## Pressure as a means of setting the change in volume per atom of TaAlO4 (P-4m2)

For TaAlO4 (P-4m2), the question is which pressure brings the change in volume per atom to -6.288 %, within 0.300 %. This is answered by calculations with PBE in GPAW. Runs are limited to 4, 8, 12 and 16 GPa, and no intermediate settings are available.

We begin at 8 GPa, which gives -3.978 %.

The value exceeds the target. Since one run alone does not indicate the direction, we try 16 GPa next and obtain -7.153 %.

The last two results define a straight line that meets the target at about 13.8 GPa. At 12 GPa, the nearest setting available, the value is -5.645 %.

The target of -6.288 % falls between the results obtained for 12 GPa and 16 GPa, two adjacent settings, and both miss it by more than the tolerance. The search therefore ends with 12 GPa as the closest setting, at -5.645 %. A straight line through the two results reaches the target near 13.7 GPa.